Selection among crystals that contain gallium by effective electron mass

The target is an effective electron mass of 0.128 mₑ, within 0.010 mₑ. The candidates are 15 crystals that contain gallium. One candidate at a time is calculated with PBE+D3(BJ) in CP2K. The crystal structures had been relaxed beforehand with PBE.

The band gap of every candidate is known from earlier calculations. It is listed below.

```
candidate     structure  band gap (eV)
GaIn2BiSe6           R3          0.662
Rb3GaP2            C2/c          1.053
Cs3GaP2            C2/c          1.093
Ga2Cd3GeO8           Cm          0.340
AlGa6InP8            Pm          1.284
Li4AlGa2InO8         C2          2.812
Al3Ga2As3P2          Cm          1.455
GaInO3              R32          1.332
LuGa3O6              Cm          2.067
Al4GaAs5            R3m          1.133
Al2GaInSb4        P-4m2          0.307
Zn2Ga2CdGeO8         Cm          0.626
AlGaSbP              Cm          0.469
Ga3AlN4              Pm          2.225
AlGa5N6              Cm          2.053
```

Among crystals that contain gallium, a larger band gap mostly goes with a larger effective electron mass. This rule comes from earlier results. It is used to pick the next candidate. The calculation for Ga3AlN4 comes first. Its effective electron mass is 0.202 mₑ. The target is lower. Hence Al3Ga2As3P2 is tried, whose band gap is smaller at 1.455 eV. Its value is 0.257 mₑ. The step to Al3Ga2As3P2 went the wrong way. The rule of thumb does not always hold. The band gap is one factor among others. To bring the value down, the next candidate needs a smaller band gap. That is Zn2Ga2CdGeO8, with 0.626 eV, which gives 0.159 mₑ. The last two results, joined by a straight line, suggest a band gap of about 0.364 eV. Among those left, Ga2Cd3GeO8 (0.340 eV) is closest, and it gives 0.125 mₑ. This crystal is the one that was looked for.